# Selecting from films that contain silicon by work function

Among 12 films that contain silicon, the aim is a work function of 5.0 eV within 0.1 eV. Candidates are calculated one after another with PBEsol in GPAW 26.7.0. Known values of mean nearest-neighbour distance, from earlier calculations, are collected in the table below for all candidates.

| candidate | crystal structure | film | mean nearest-neighbour distance (Å) |
|---|---|---|---|
| ZrSiGe(110) | F222 | 4.4 Å | 2.5414 |
| SiGe2Pb(11-20) | R3m | 6.2 Å | 2.5288 |
| Ta2W5Si5Ge3(001) | – | 12 Å, Ta at the surface | 2.5735 |
| W2MoSi5Ge(100) | – | 12 Å, Ge at the surface | 2.5135 |
| Ti2SiGe(100) | Pmn2_1 | 7.3 Å | 2.4830 |
| CoNiSi2(001) | P2_1 | 13.3 Å | 2.3029 |
| SnGeSiC(11-20) | P3m1 | 5.6 Å | 2.0492 |
| Ni2SiGe(010) | Pmn2_1 | 15.8 Å | 2.3014 |
| MoSi2(0001) | P6_222 | 13.1 Å | 2.5032 |
| WSi2(001) | I4/mmm | 15.7 Å | 2.5691 |
| NbSi2(0001) | – | 9 Å, Nb at the surface | 2.5648 |
| CoSi(001) | P2_13 | 6.6 Å | 2.2879 |

Since earlier results for films that contain silicon show a smaller work function mostly where the mean nearest-neighbour distance is larger, the candidates are chosen with this in mind.

The first candidate is CoSi(001), with a work function of 4.6 eV. For SnGeSiC(11-20), chosen for its smaller mean nearest-neighbour distance of 2.0492 Å after a result that was too low, the calculation gives 5.0 eV. That is close enough to 5.0 eV, so the search stops after two runs.